The goal is the strain along [001] under uniaxial stress at which Ge4TeSeS2 (Cm) has a minimum direct gap of 0.523 eV, to within 0.005 eV. Each run uses HSE06@PBE in GPAW 26.7.0. The geometries come from an earlier relaxation with PBEsol. The available settings are -1.5, 0, +1.5 and +3 %. No others can be computed.

At +1.5 %, the result is 0.597 eV. The value is too high. One run cannot tell the direction. We try 0 % next and get 0.625 eV. The step went the wrong way. A run at +3 %, on the opposite side, gives 0.523 eV. That is within the tolerance, so no further run is needed. Total: three runs.